At which share of Ir replaced by Co does the net spin moment per atom of InFe3Ir4 (Pmmm) reach 1.72 μB, within 0.01 μB? Calculations with PBEsol in VASP 6.6.1 answer this. Runs can only be done at 0, 25, 50, 75 and 100 %. Nothing in between is available.

The first run, at 25 %, gives 1.55 μB. With the value too low and no trend from one run, the next calculation at 0 % gives 1.52 μB. Since the last step led away from the target, we go to the other side, to 75 %, and obtain 1.72 μB. That is close enough to the target of 1.72 μB, so the search stops here after three runs.